For Na2S (antifluorite), the biaxial strain in the (001) plane is varied until the calculated Debye temperature equals 367.12 K within 0.50 K. All runs use PBEsol in Quantum ESPRESSO. Calculations are available only at the settings -2, -1, 0, +1 and +2 %.

The first run, at 0 %, gives 362.28 K. Since the result is too low and its dependence on the setting is not yet known, a second calculation is made at -2 %, giving 367.37 K. That result is within the tolerance, and the search is complete after two runs.